This search looked for a crystal among 14 crystals that contain indium with a band gap of 1.82 eV, within 0.05 eV. The band gap was computed one candidate at a time, with HSE06@PBE in GPAW. The atomic positions and cell shapes came from an earlier relaxation with PBE. The table below gives the mean atomic mass of every candidate, which was known before the search.

```
candidate,mean atomic mass (u)
Ba2YInTe5 (Cmc2_1),124.0
AlGaIn2N4 (P222_1),47.8
InAlN2 (P-4m2),42.5
Ga5InAs3P3 (P3m1),65.1
Al8GaInP10 (Pm),35.5
Ga2InN3 (P6_3mc),49.4
Al2InAs3 (Cmc2_1),65.6
Al2Ga2InSb5 (Cm),91.7
AlGa3In2As5P (P1),72.6
Ga5InAs5P (Cm),72.4
Al2Ga5InAs8 (Cm),69.8
In3BP4 (Pm),59.9
Al2InN3 (Cmc2_1),35.1
Ga2InBN4 (P3m1),40.1
```

For crystals that contain indium, earlier results had shown that a higher mean atomic mass mostly went with a smaller band gap. The next candidate was chosen with this in mind.

First, AlGa3In2As5P was calculated, giving a band gap of 0.98 eV. To bring the value up, a candidate with a lower mean atomic mass was needed. The choice was InAlN2, at 42.5 u, and its result was 2.07 eV. A linear estimate based on the last two results gave a mean atomic mass of about 49.4 u. The closest remaining candidate, Ga2InN3 at 49.4 u, gave 1.49 eV. A linear estimate from the last two results placed the target at a mean atomic mass of about 45.5 u. The nearest candidate left was AlGaIn2N4 (47.8 u), which gave 1.83 eV. This was the crystal that was being looked for, so the search ended.